For TaC (rock salt), we search for the share of Ta replaced by Hf that gives a lattice parameter a of 4.43 Å within 0.01 Å, using PET-OMAD-S in UPET 0.3.1. The data set contains runs at 0, 25, 50, 75 and 100 % only.

Starting at 50 %, the calculation gives 4.51 Å. Since the value is too high and one run gives no direction, the next run goes to 75 %. It returns 4.56 Å. The last two runs, joined by a straight line, point to about 10 %. The closest available setting, 0 %, gives 4.44 Å. The result is close enough to the target, and no further run is needed.